## Screening of crystals that contain indium for a target shear modulus

The question addressed is which of 13 crystals that contain indium has a shear modulus of 90.94 GPa, within 5.00 GPa. The shear modulus is calculated one candidate at a time with r2SCAN in the unnamed plane-wave code. Values of formation energy from earlier calculations are given below for each candidate.

```
candidate,structure,formation energy (eV/atom)
GaIn2Sb3,Imm2,-0.23
Ga2InCuO4,P-6m2,-1.58
AlIn2BP4,Cm,-0.22
In2PN,P-4m2,-0.07
Sc3InO6,R3,-3.32
Sc6In2CN,Fm-3m,-1.08
Ga3InAs4,P3m1,-0.40
GaInAg2S4,I-4,-0.62
ScAl2InN4,P4/mmm,-1.00
AlInBi2,Amm2,0.11
AgInTe2,I-42d,-0.37
GaIn3Sb2P2,Cmm2,-0.26
Y2Sc5InN8,P4/mmm,-1.78
```

Earlier results for crystals that contain indium show that those with a higher formation energy mostly have a lower shear modulus. This trend is used to guide the choice of candidates.

A first calculation was made for AlInBi2, giving 22.87 GPa.

Since the result was too low, Sc6In2CN was chosen next for its lower formation energy of -1.08 eV/atom. A value of 89.58 GPa was obtained.

Since this crystal meets the target, it is taken as the result of the search, which required two runs.